# Locating the biaxial strain in the (100) plane at which TiO2 (Pbcn) attains a given density

The biaxial strain in the (100) plane at which the density of TiO2 (Pbcn) attains 4.129 g/cm³, within 0.007 g/cm³, was located by means of MACE-MPA-0 calculations in MACE 0.3.16. Runs are available at -1.5, -0.75, 0, +0.75 and +1.5 % and at no other settings.

An initial calculation at 0 % returned 4.182 g/cm³. The current result was too high, and given that stretching a crystal usually lowers its density, the appropriate next setting was +0.75 %. This run returned 4.149 g/cm³. A linear estimate based on the last two runs places the target near +1.20 %. We therefore calculated at +1.5 %, the closest available setting, and obtained 4.116 g/cm³. Although the target of 4.129 g/cm³ is bracketed by the results for +0.75 % and +1.5 %, two neighbouring settings, neither lies within the tolerance, so the search stops without a match. The closest result is 4.116 g/cm³, obtained with +1.5 %. Interpolating linearly, the target would be reached at roughly +1.20 %.

The following table gathers every run mentioned in this section, arranged in the order in which each was made.

| strain (%) | density (g/cm³) |
|---|---|
| 0 | 4.182 |
| 0.75 | 4.149 |
| 1.5 | 4.116 |